Worked example: choosing among crystals that contain lithium by mean nearest-neighbour distance

In this exercise we search among 14 crystals that contain lithium for one whose mean nearest-neighbour distance is 2.4703 Å within 0.0500 Å. Each candidate is calculated in turn with PBEsol in the unnamed code. The table below gives the mean atomic mass of each candidate, which is known in advance.

```
candidate,structure,mean atomic mass (u)
Na2LiCuSe2,P-6m2,46
Sr2LiPt,R3m,94
Li2YSbTeSe3,Pm,74
LiDy4Cd2Re,R-3m,133
LiAlSi,P4/nmm,21
LiVS2,R-3m,31
Na3LiH4,Pm-3m,10
NaLi3I4,Pm-3m,69
Li2YSbTe3Se,Pm,86
Li2Mg2BiAs,P2_1/m,58
LiAlCd2Se4,I-42m,72
Li4MgZnSiGeO8,Pm,22
LiI,rock salt,67
NaLiCO3,C2/m,15
```

Earlier results give a useful hint here. For crystals that contain lithium, a higher mean atomic mass mostly goes together with a larger mean nearest-neighbour distance, so we can use the mean atomic mass of each candidate to guide the choice.

We start with Li2Mg2BiAs, for which the calculation gives 2.7143 Å.

Since the result is too high, we choose LiVS2, whose mean atomic mass of 31 u is lower. The calculation gives 2.4231 Å.

We have therefore found the crystal we were looking for, after two runs in total.